Here I determine the biaxial strain in the (010) plane at which LuYTa2O8 (P2) reaches a volume per atom of 12.243 Å³, within 0.020 Å³, by calculation with MACE-MPA-0+D3(BJ) in MACE. The settings available to me are -2.4, -1.2, 0, +1.2 and +2.4 %, and nothing in between.

Starting at 0 %, I get 12.120 Å³. +1.2 % is the next setting I try, because the value is too low and stretching a crystal usually gives it more volume. It yields 12.232 Å³. This is within the tolerance, so the search ends here after two runs.